Goal: find which of 15 crystals that contain fluorine comes to a bulk modulus of 59.22 GPa, within 3.00 GPa. I ran SevenNet-l3i5+D3(BJ) in SevenNet 0.13.0, one candidate after another. The volume per atom of each candidate is already known from earlier calculations, and I list it in the table below.

| candidate | structure | volume per atom (Å³) |
|---|---|---|
| Na5Cl4F | I4/mmm | 21.95 |
| RbY2AgF8 | P2/m | 16.12 |
| KYI2F2 | R3m | 27.26 |
| YTaBr7F | P1 | 31.48 |
| HgF | I4/mmm | 18.85 |
| CsRbSnF6 | P-3m1 | 18.59 |
| GdScF6 | P-3m1 | 13.88 |
| Ba2SnPbF8 | P4mm | 17.81 |
| Mg3ZnF8 | Pmmm | 11.30 |
| RbY2AgF8 | P2_1/m | 16.12 |
| Na2InH4O4F | P4/nmm | 12.40 |
| YAgF4 | R-3m | 15.14 |
| MgZnF4 | I4_1md | 11.53 |
| LaScF6 | P-3m1 | 14.82 |
| BaHgAsF | P4/nmm | 22.98 |

The choice follows a trend seen earlier among crystals that contain fluorine, where a larger volume per atom mostly goes with a lower bulk modulus.

The search starts at HgF, whose bulk modulus is 40.94 GPa. Since the result is below the target, I picked YAgF4, with a smaller volume per atom of 15.14 Å³. Its result is 71.00 GPa. That is too high, so next is a crystal with a larger volume per atom: Ba2SnPbF8, with 17.81 Å³. It gives 24.92 GPa. Too low. I moved to RbY2AgF8 (P2/m), whose volume per atom is smaller at 16.12 Å³, and got 59.32 GPa. This crystal is the match, and the search is finished after four runs.